Calculations with PBE in GPAW are used to search 10 crystals of space group I4_1/amd for a minimum direct gap of 1.227 eV, within 0.100 eV. One candidate is calculated at a time.

The candidates and their formation energy, as obtained in earlier calculations, are listed in the table below.

| candidate | formation energy (eV/atom) |
|---|---|
| CaMnO2 | -2.0335 |
| LiBiO2 | -1.3467 |
| CsReSe4 | -0.4300 |
| TaBiO4 | -2.0706 |
| CaMnS2 | -1.2827 |
| ZrO2 | -3.4508 |
| ScAlN2 | -1.4266 |
| CeO2 | -3.2923 |
| LuAsO4 | -2.2759 |
| CaMnSe2 | -1.1385 |

Earlier results for crystals of space group I4_1/amd show that those with a higher formation energy mostly have a smaller minimum direct gap. This guides the choice of the next candidate.

A first calculation, for CsReSe4, gives 0.670 eV.

The result lies below the target, so CaMnSe2 is taken next because of its lower formation energy of -1.1385 eV/atom. It gives 1.252 eV.

This is the crystal in question, and no further candidates are examined.